**Finding the biaxial strain in the (001) plane that gives WO3 (ReO3 type) a chosen in-plane stress**

For WO3 (ReO3 type), the in-plane stress depends on the biaxial strain in the (001) plane. The search seeks an in-plane stress of -3.9 GPa, within 0.7 GPa. The calculations use GPAW 26.7.0 with PBEsol. Calculations are available only at -1, -0.5, +0.5 and +1 %.

At +1 %, the first result is 6.5 GPa. So far the value was too high. The search moved to -0.5 % because more stretching needs more tensile stress. This run gave -3.5 GPa. This is within the tolerance, and the search ended.